We look for the strain along [100] under uniaxial stress that gives BaZrNi8Sn2 (Cmmm) a volume per atom of 15.82 Å³, within 0.01 Å³, using PBE calculations in VASP 6.6.1. For this exercise, the available settings are limited to -2.25, -1.5, -0.75 and 0 %.

The search begins at 0 %, which gives 15.86 Å³. So far the result is too high, and it is known that stretching a crystal usually gives it more volume. The search therefore continues with -1.5 % and obtains 15.78 Å³. The last two runs, joined by a straight line, point to about -0.75 %. At -0.75 %, the nearest setting available, the result is 15.82 Å³. That is close enough to 15.82 Å³ to lie within the tolerance, so the search stops after three runs.